This record addresses the following question: which of 12 films with (11-20) faces has a surface energy of 2.02 J/m², within 0.03 J/m²? The surface energy is calculated for one candidate at a time with PET-OMat-S+D3(BJ) in UPET.

For reference, the mean nearest-neighbour distances of the candidates, taken from earlier calculations, are as follows.

| candidate | crystal structure | film | mean nearest-neighbour distance (Å) |
|---|---|---|---|
| Mg3HgTe2S2(11-20) | P3m1 | 8.6 Å | 2.5174 |
| Ga2In3Sb2As3(11-20) | R3m | 6.6 Å | 2.5976 |
| Al2AsP(11-20) | R3m | 11.8 Å | 2.3672 |
| MgCdTe2(11-20) | P3m1 | 6.8 Å | 2.7644 |
| GaInAsP(11-20) | R3m | 4.1 Å | 2.4045 |
| AlGaInN3(11-20) | P3m1 | 6.1 Å | 1.9853 |
| In2AsP(11-20) | R3m | 6.4 Å | 2.5743 |
| MgZn2Cd2Te5(11-20) | R3m | 6.7 Å | 2.6854 |
| Ca2IN(11-20) | R-3m | 7.5 Å | 2.5170 |
| GaInAs2(11-20) | P3m1 | 6.2 Å | 2.5074 |
| GaInSbAs(11-20) | R3m | 6.5 Å | 2.5583 |
| Ba2SO(11-20) | R-3m | 6.2 Å | 2.7217 |

Among films with (11-20) faces, a larger mean nearest-neighbour distance has mostly gone with a lower surface energy in earlier results, and the search uses this as a guide.

For In2AsP(11-20), the first crystal calculated, the surface energy is 0.74 J/m².

This result is too low. A crystal with a smaller mean nearest-neighbour distance is therefore next. This is AlGaInN3(11-20), with a mean nearest-neighbour distance of 1.9853 Å. It gives 2.01 J/m².

The result is close enough to 2.02 J/m², so this is the crystal that was looked for. The search took two runs.